**Finding a crystal with a given minimum direct gap among films with (11-20) faces that contain oxygen**

This search looks through 15 films with (11-20) faces that contain oxygen for a minimum direct gap of 3.544 eV, within 0.100 eV. I ran PBEsol calculations in Quantum ESPRESSO for one candidate after another.

The table below gives the mean nearest-neighbour distance of each candidate, taken from earlier calculations.

```
candidate,crystal structure,film,mean nearest-neighbour distance (Å)
LiGaO2(11-20),R-3m,8.7 Å,1.9470
Al2O3(11-20),R3m,7.5 Å,1.7969
Li2TaNbO6(11-20),R-3,5.2 Å,1.8668
La2MgTiO6(11-20),R-3,5.6 Å,1.9852
AlInCu2O4(11-20),R-3m,6.1 Å,1.8585
CdSnO3(11-20),R-3,8.2 Å,2.0664
LiAlO2(11-20),R-3m,8.4 Å,1.8787
NaScO2(11-20),R-3m,4.7 Å,2.1080
Mg2ZnCdO4(11-20),R-3m,7.7 Å,2.0721
AlGaO3(11-20),R-3,9.8 Å,1.8544
TaAgO3(11-20),R-3c,8.2 Å,2.0036
ScZnAlO4(11-20),R3m,6.5 Å,1.8753
MgZnO2(11-20),R-3m,4.5 Å,2.0061
SrBi2O6(11-20),P-31m,8.4 Å,2.1144
KClO3(11-20),R3m,5.7 Å,1.7419
```

Earlier results for films with (11-20) faces that contain oxygen link the two properties: a larger mean nearest-neighbour distance mostly means a smaller minimum direct gap. I pick the candidate accordingly.

I began with KClO3(11-20), whose minimum direct gap I calculated as 5.656 eV. To bring the value down, I picked LiAlO2(11-20), with a larger mean nearest-neighbour distance (1.8787 Å), and got 3.542 eV. With this result inside the tolerance, I have found the crystal, after two runs.